Finding the biaxial strain in the (010) plane that gives WMo3S8 (Imm2) a target effective hole mass

The task is to find the biaxial strain in the (010) plane at which WMo3S8 (Imm2) has an effective hole mass of 0.61 mₑ, to within 0.01 mₑ. The calculations use PBE+D3(BJ) in VASP 6.6.1. We can only run the calculation at the following settings: -2, -1, 0, +1 and +2 %.

We begin with 0 %, which gives 0.69 mₑ.

Since the result is too high and one run gives no direction, we add a run at -2 %. It gives 0.79 mₑ.

Drawing a straight line through the last two points, we expect the target at about +1.6 %. At +2 %, the nearest setting we can use, the result is 0.61 mₑ.

With this, we are within the tolerance of the target, and no further runs are needed.